Adjusting the biaxial strain in the (001) plane to set the density of Cr6InSi (Pm-3)

The question here is at which biaxial strain in the (001) plane the density of Cr6InSi (Pm-3) reaches 7.36 g/cm³, within 0.02 g/cm³. We answer it with r2SCAN calculations in VASP. Only the settings -2, -1, 0, +1 and +2 % can be computed, and the search is restricted to these values.

The first run, at 0 %, gives 7.57 g/cm³. The result so far is too high, and stretching a crystal usually lowers its density. On that basis the search continues with +1 %, which returns 7.46 g/cm³. From the last two runs, a linear estimate gives about +1.9 %. At +2 %, the nearest available setting, the result is 7.36 g/cm³. Since this is within the tolerance, we stop here.